A formation energy of -0.5397 eV/atom, within 0.0800 eV/atom, was sought among 10 crystals that contain titanium by calculating one candidate at a time with PBEsol in VASP 6.6.1. For all candidates, the mean atomic mass is known in advance, as listed below.

```json
[
  {"candidate": "Ti3Ru2Mo", "structure": "P4/mmm", "mean atomic mass (u)": 73.62},
  {"candidate": "Ti2MnPbO6", "structure": "P4/mmm", "mean atomic mass (u)": 45.39},
  {"candidate": "TiWC2", "structure": "P-6m2", "mean atomic mass (u)": 63.93},
  {"candidate": "TiW2Si5Ge", "structure": "I4mm", "mean atomic mass (u)": 69.84},
  {"candidate": "LaTi2O6", "structure": "I-42m", "mean atomic mass (u)": 36.74},
  {"candidate": "TiTaCo2Si2", "structure": "Pmn2_1", "mean atomic mass (u)": 67.14},
  {"candidate": "TiTe", "structure": "zinc blende", "mean atomic mass (u)": 87.73},
  {"candidate": "TiTa3C2", "structure": "C2/m", "mean atomic mass (u)": 102.46},
  {"candidate": "MgTiPd2", "structure": "P4/mmm", "mean atomic mass (u)": 71.25},
  {"candidate": "TiFeNi3Pd3", "structure": "P-4m2", "mean atomic mass (u)": 74.88}
]
```

Earlier results for crystals that contain titanium show that those with a higher mean atomic mass mostly have a higher formation energy. This relation was used to guide the choice of candidates.

The search was begun with Ti2MnPbO6, for which -2.2487 eV/atom was obtained.

Too low a result led to the choice of a crystal with a higher mean atomic mass, namely TiFeNi3Pd3 (74.88 u), which yielded -0.3002 eV/atom.

A straight line through the last two results indicates a mean atomic mass near 71.26 u. Among those left, MgTiPd2 (71.25 u) is nearest and gave -0.6183 eV/atom.

The result matches the target of -0.5397 eV/atom, and the search among the crystals was ended.